Calculations with r2SCAN in the unnamed code determine the thickness of a film with (110) faces that brings the electron affinity of HgZnTe2 (I-42d) to 3.83 eV within 0.01 eV. Runs are possible only at 6.7, 8.9, 11.1 and 13.4 Å.

Run 1 at 13.4 Å: 4.04 eV.

The first run used the extreme setting, and its value was too high, so only settings on one side remain. Next is 11.1 Å, giving 3.94 eV.

Still short of the target after a step the right way. At 8.9 Å, further on, the result is 3.83 eV.

That matches 3.83 eV within tolerance, and the search stops here, after three runs.